**Finding a chosen minimum direct gap among crystals that contain germanium**

Target: a minimum direct gap of 0.781 eV, within 0.070 eV, for one of 10 crystals that contain germanium. Calculations are done one at a time with revPBE in GPAW 26.7.0.

Known volume per atom values for the candidates, from earlier calculations:

| candidate | structure | volume per atom (Å³) |
|---|---|---|
| Si11Ge | P-4m2 | 21.041 |
| MgGeSeS | R3m | 21.269 |
| SiGeO4 | Cmmm | 9.066 |
| Si6GeSn | R3m | 22.866 |
| ZrGeO4 | P-4m2 | 11.204 |
| TiGeO4 | P-4m2 | 10.691 |
| SiGePb2C4 | P3m1 | 15.087 |
| Si3Ge | P-4m2 | 21.572 |
| GeSnO4 | P-4m2 | 11.473 |
| HfGeO4 | P-4m2 | 11.136 |

For crystals that contain germanium, earlier results link a larger volume per atom with a smaller minimum direct gap in most cases. Candidates are picked with this in mind. Beginning with SiGeO4 gives 2.463 eV. To bring the value down, Si6GeSn is chosen (volume per atom 22.866 Å³, larger). Result: 0.297 eV. The last two results, joined by a straight line, point to a volume per atom of about 19.782 Å³. Taking Si11Ge, at 21.041 Å³, gives 0.723 eV. It meets the target of 0.781 eV. This is the crystal sought.